The aim here is to find which of 16 crystals that contain indium has a density of 4.659 g/cm³ within 0.300 g/cm³, calculating the density with PBEsol in VASP 6.6.1 for one candidate at a time.

For every candidate, the table below gives the mean atomic mass, which was known beforehand.

| candidate | structure | mean atomic mass (u) |
|---|---|---|
| In4CuAu | I422 | 120.0 |
| GaIn4As3P2 | Imm2 | 81.6 |
| In5CuAgSn | P4mm | 108.0 |
| KInSn2O6 | P4/mmm | 48.7 |
| YSc2InN4 | P2/m | 43.7 |
| Ga2InSbP2 | I-4m2 | 73.0 |
| ScAl2InN4 | I-4 | 33.7 |
| In3Ag7Au2 | Amm2 | 124.5 |
| Ga4InSb4As | R3m | 95.6 |
| InCuAgPd | F-43m | 98.2 |
| Al2GaInS6 | Cm | 43.1 |
| LaAlInN3 | P3m1 | 53.8 |
| YbInAu2 | Heusler | 170.5 |
| YIn4Sb3N8 | P3m1 | 64.1 |
| Al2GaInSeS5 | Pm | 47.8 |
| Ga3In3WO12 | R3 | 48.9 |

The choice of candidates was guided by a trend seen earlier for crystals that contain indium: where the mean atomic mass is higher, the density is mostly higher as well.

The first candidate is Ga3In3WO12, whose density comes out as 7.156 g/cm³. The value is too high, which points to a crystal with a lower mean atomic mass, and ScAl2InN4, whose mean atomic mass is 33.7 u, yields 4.495 g/cm³. This is the crystal the search was looking for, so no further candidates were examined.